# Searching crystals of space group P-3m1 that contain oxygen for a chosen volume per atom

Using PBE in VASP, we calculate the volume per atom of 11 crystals of space group P-3m1 that contain oxygen one at a time until one reaches 14.5 Å³, within 0.2 Å³. The following table gives the mean atomic mass, already available for all candidates.

| candidate | mean atomic mass (u) |
|---|---|
| KAu3O2 | 110 |
| Hf2GeO6 | 58 |
| Ca4Nb2O9 | 33 |
| LaLuAl2O6 | 46 |
| Ba3CaNb2O9 | 52 |
| Ba3Zr2HfO9 | 61 |
| BaSr2Hf3O9 | 66 |
| AlGa3Cu4O8 | 39 |
| La3TiAl2O9 | 44 |
| NaLiTi4O6 | 26 |
| NaCu4O4 | 38 |

For crystals of space group P-3m1 that contain oxygen, earlier results indicate that the volume per atom is mostly larger where the mean atomic mass is higher. This relation helps in choosing which candidate to try.

We begin with LaLuAl2O6, for which the calculation gives 12.5 Å³. As the value is too low, the next candidate should have a higher mean atomic mass. For Hf2GeO6, with 58 u, the calculation gives 10.4 Å³. Contrary to the expected tendency, Hf2GeO6 lies further from the target. The mean atomic mass alone does not decide the outcome, and we continue. Being below the target, this result leads us to BaSr2Hf3O9, which has a higher mean atomic mass of 66 u. The calculation returns 14.4 Å³. That crystal meets the target within the tolerance, so the search concludes here, having taken three runs.